Setting the c-axis Drude plasma energy of LaAl2Ge2 (P-3m1): a search over strain along [0001] under uniaxial stress

At which strain along [0001] under uniaxial stress does the c-axis Drude plasma energy of LaAl2Ge2 (P-3m1) reach 2.169 eV, within 0.020 eV? This is answered with PBEsol calculations in the unnamed code. The available settings are limited to -2, -1, 0, +1 and +2 %.

Run 1 at 0 % yields 2.097 eV. Too low. With one run the direction is unknown, so a second run is made at +2 %: 2.296 eV. The last two runs, joined by a straight line, put the target near +0.7 %. The run at +1 %, the closest setting available, gives 2.178 eV. The run at +1 % meets the target of 2.169 eV with 2.178 eV, after three runs.

The following table lists each of the runs above in the order in which they were carried out.

| strain (%) | c-axis Drude plasma energy (eV) |
|---|---|
| 0 | 2.097 |
| 2 | 2.296 |
| 1 | 2.178 |